### Finding the strain along [010] under uniaxial stress that gives TiSi2 (Fddd) a chosen transverse strain

In this part I wanted to find out at which strain along [010] under uniaxial stress the transverse strain of TiSi2 (Fddd) reaches 0.07 %, within 0.01 %. To answer this I ran calculations with r2SCAN in the unnamed code. The settings available to me were -1.5, -0.75, +0.75 and +1.5 %, and no others.

The first calculation was at -0.75 %, and the result was 0.04 %.
Because a crystal that is stretched in one direction usually shrinks across it, and my value was too low, I tried -1.5 % next and obtained 0.08 %.
Since this lies within the tolerance, I took it as the final result and stopped.